Searching crystals that contain platinum for a given bulk modulus

We search 11 crystals that contain platinum for a bulk modulus of 118.6 GPa, allowing 3.0 GPa. The candidates are calculated one after another with SevenNet-0, using SevenNet. For each candidate the formation energy is already known from earlier calculations:

```
candidate    structure  formation energy (eV/atom)
Sr2Pt3O8          R-3m                      -1.335
BaCaPt3O8          R3m                      -1.293
Fe2Ni2AuPt3       Pmm2                      -0.041
Co2PtSi6        I4/mmm                      -0.469
CaPt3PbO8          R3m                      -1.073
Fe2Ni2PdPt3       Cmmm                      -0.140
Al3NiPt           P3m1                      -0.810
Al4Co2PtRu        Cmmm                      -0.787
Ni3Pd2Pt3         P4mm                       0.049
FeNiAuPt          Pmmm                      -0.020
Al3CuPt           P3m1                      -0.635
```

For crystals that contain platinum, earlier results show that formation energy and bulk modulus mostly rise together: a higher formation energy usually means a higher bulk modulus. The choice follows from this.

1. Our first choice is FeNiAuPt, and its bulk modulus is 182.9 GPa.
2. The value exceeds the target, which points to a crystal with a lower formation energy. Al3NiPt has -0.810 eV/atom, and its calculation gives 136.6 GPa.
3. The linear estimate from the last two results is a formation energy of about -1.117 eV/atom. Of the crystals left, CaPt3PbO8, at -1.073 eV/atom, is nearest, and it gives 116.8 GPa.

Its value matches the target of 118.6 GPa within the tolerance, and the search stops after three runs.